To establish the strain along [0001] under uniaxial stress that gives In8AsP7 (R3) a volume per atom of 23.72 Å³, within 0.02 Å³, a series of r2SCAN calculations is run in VASP. Calculations are available only at -3.6, -2.4, -1.2 and 0 %.

At 0 %, the starting point, the calculation gives 23.87 Å³. Stretching a crystal usually gives it more volume, as is known. As the value so far is too high, the search continues with -1.2 %, which produces 23.73 Å³. This satisfies the tolerance. The search therefore ends, having required two runs in total.